The task is to find the pressure that puts the product of resistivity and mean free path of FePt (P4/mmm) at 7.700 ×10⁻¹⁶ Ω m², with a tolerance of 0.010 ×10⁻¹⁶ Ω m². We calculate with PBE, using VASP. The available settings are 0, 5, 10 and 20 GPa. There are no runs at any other setting.

At 0 GPa, the result is 7.773 ×10⁻¹⁶ Ω m². Too high at an extreme setting means the search can only move one way. The next run uses 10 GPa and returns 7.640 ×10⁻¹⁶ Ω m².

Draw a straight line through the last two points: it hits the target near 5.5 GPa. We take 5 GPa, the closest setting, and get 7.696 ×10⁻¹⁶ Ω m². This lies within the tolerance of the target, and the search is done.